**A crystal with a target formation energy from a set of crystals of three elements**

We screen 10 crystals of three elements for a formation energy of -1.2997 eV/atom, within 0.0900 eV/atom, calculating one candidate after another with SevenNet-0 in SevenNet 0.13.0.

The table lists the mean nearest-neighbour distance of the candidates, taken from earlier calculations.

```
candidate         mean nearest-neighbour distance (Å)
LiSc4Pb (P-6m2)                                  2.99
CdSnO2 (P2_1/m)                                  2.14
TiSnO4 (Cmmm)                                    2.00
Na3InF6 (Fm-3m)                                  2.29
Zn4SnO5 (R3m)                                    2.03
Nb6PC5 (P-31m)                                   2.26
TiSnO4 (P312)                                    1.85
MnHgS2 (R3m)                                     2.46
FeAuSe2 (Amm2)                                   2.45
OsRe2B2 (P4/mbm)                                 2.15
```

In crystals of three elements, earlier results link a larger mean nearest-neighbour distance mostly to a higher formation energy. This trend guides which candidate comes next. The formation energy of LiSc4Pb, the first candidate, comes out as -0.1246 eV/atom. To lower the result, MnHgS2 is chosen for its smaller mean nearest-neighbour distance of 2.46 Å. It gives -0.3334 eV/atom. The result is too high. Next is OsRe2B2, whose mean nearest-neighbour distance is smaller (2.15 Å), giving -0.0461 eV/atom. Against the rule of thumb, OsRe2B2 moved the result away from the target. The mean nearest-neighbour distance is not all that counts, and the search goes on. Since the value exceeds the target, TiSnO4 (Cmmm) follows, with a smaller mean nearest-neighbour distance (2.00 Å) and a result of -2.3662 eV/atom. A straight line through the last two results puts the target at a mean nearest-neighbour distance of about 2.07 Å. Of those left, Zn4SnO5 comes nearest (2.03 Å) and gives -1.3425 eV/atom. The result meets the target of -1.2997 eV/atom within tolerance, and the search ends with this crystal after five runs.